The question is which of 16 films that contain sulfur has an electron affinity of 3.90 eV, within 0.09 eV. I calculated the electron affinity one candidate at a time with HSE06@PBE in GPAW. The structures were relaxed beforehand with PBEsol, not with the method used for these values. Here is the band gap for each candidate, taken from earlier calculations:

| candidate | crystal structure | film | band gap (eV) |
|---|---|---|---|
| Cd5Te2S3(110) | – | 10 Å, Te at the surface | 1.6 |
| MgZn2CdS4(11-20) | P3m1 | 9.8 Å | 3.4 |
| BaSeS(010) | Cc | 9.6 Å | 2.3 |
| Ge3Te2S(010) | Cm | 8.1 Å | 1.1 |
| CaPbS2(11-20) | R-3m | 4.1 Å | 3.4 |
| Ag2GeS3(100) | Cmc2_1 | 17.5 Å | 1.9 |
| Hg5Te2S3(110) | – | 10 Å, Te at the surface | 0.9 |
| Ge5Te4S(010) | Cm | 8.2 Å | 1.0 |
| PbS(001) | rock salt | 11.8 Å | 1.6 |
| LiInS2(11-20) | R3m | 7.5 Å | 3.5 |
| Ga2S3(010) | Cc | 6.4 Å | 3.1 |
| SnS(110) | Pnma | 3.8 Å | 1.5 |
| RbInS2(110) | I-42d | 5.2 Å | 3.7 |
| Na3AsS4(001) | I-43m | 17.5 Å | 2.7 |
| Al2CS(11-20) | P3m1 | 8.6 Å | 2.2 |
| Cd2HgSe2S(100) | Imm2 | 8.5 Å | 1.9 |

For films that contain sulfur, earlier results show that those with a larger band gap mostly have a smaller electron affinity, so I used that to guide the choice.

1. First I calculated MgZn2CdS4(11-20) and got 3.36 eV.
2. That is too low. The next candidate has a smaller band gap. It is Na3AsS4(001), at 2.7 eV, and it gives 3.98 eV.

This is the one, and the search ends here.